Calculations with MACE-MPA-0, run in MACE 0.3.16, can tell us at which biaxial strain in the (0001) plane the density of LiMgPt4 (P-6) comes to 14.21 g/cm³, within a tolerance of 0.03 g/cm³. It helps to keep in mind that the calculations cover just 0, +1.2, +2.4 and +3.6 %, and nothing beyond these settings.

We begin at 0 %, which gives 14.78 g/cm³. The value so far is too high. Since stretching a crystal usually lowers its density, the next setting to try is +1.2 %, on the side this points to. It gives 14.58 g/cm³. The last two points, joined by a straight line, suggest about +3.4 %. So the next run is at +3.6 %, the nearest setting, with a result of 14.20 g/cm³. With this, the target of 14.21 g/cm³ is met within the tolerance, and no further runs are needed.